**Search over shear strain between [001] and [100] for a set band gap in BaSrZr2O6 (P4/mmm)**

Calculations with PBEsol, run in VASP, are used to find the shear strain between [001] and [100] at which BaSrZr2O6 (P4/mmm) has a band gap of 3.063 eV to within 0.020 eV. The available settings are limited to 0, +2.25, +4.5 and +6.75 %.

The first run, at +2.25 %, gives 3.102 eV.

Too high, but a single run cannot show which way to go. A second run at +6.75 % gives 2.897 eV.

The results at +2.25 % and +6.75 % lie either side of the target, so +4.5 % comes next. It returns 3.010 eV.

The target of 3.063 eV sits between the results for +2.25 % and +4.5 %, two neighbouring settings, and neither is close enough. +2.25 % gives the nearer value, 3.102 eV. A linear fit between the two suggests about +3.2 %.